# The biaxial strain in the (0001) plane that gives AlGaPN (P3m1) a chosen volume per atom

The task is to find a biaxial strain in the (0001) plane for AlGaPN (P3m1). At that biaxial strain in the (0001) plane, the volume per atom should be 15.901 Å³, within 0.030 Å³. Calculations with PBE in the unnamed plane-wave code answer this. The settings at which a calculation may be performed are restricted to -0.8, 0, +0.8 and +1.6 %.

Start at 0 %. The result is 15.689 Å³.

So far the result was too low. It is known that stretching a crystal usually gives it more volume. That pointed to +0.8 % as the next setting. The run gave 15.884 Å³.

The target is 15.901 Å³, and this is within the tolerance. We stop here.